Searching crystals of space group Cccm for a given formation energy

This search runs through 11 crystals of space group Cccm one by one. It stops at a formation energy of -0.402 eV/atom, within 0.060 eV/atom. All calculations use PBE in VASP.

Below, each candidate appears with its known mean atomic mass.

| candidate | mean atomic mass (u) |
|---|---|
| Co2Ag2As | 81.7 |
| Mn2Au2P | 107.0 |
| PrFe2Se4 | 81.2 |
| Y2ScInN4 | 49.2 |
| Sc2GeTe4 | 96.1 |
| SrIn2S4 | 63.6 |
| SnBi2Te4 | 149.6 |
| TbMn2S4 | 56.7 |
| SmFe2S4 | 55.8 |
| SrAl2S4 | 38.5 |
| YSc2AlN4 | 32.7 |

Earlier results for crystals of space group Cccm show a trend. Those with a higher mean atomic mass mostly have a higher formation energy. This guides the choice.

TbMn2S4 is calculated first. It gives -1.320 eV/atom. The value lies below the target. A candidate with a higher mean atomic mass is needed. Mn2Au2P, at 107.0 u, gives -0.025 eV/atom. Fitting a straight line to the last two points gives a mean atomic mass of about 92.4 u. Sc2GeTe4, at 96.1 u, is the nearest match left. It yields -0.797 eV/atom. The target of -0.402 eV/atom was not reached. The results point to a mean atomic mass between 96.1 u and 107.0 u for the wanted crystal. This follows from the rule that guided the search. No untried candidate has a mean atomic mass in that window. The best result was -0.025 eV/atom, for Mn2Au2P.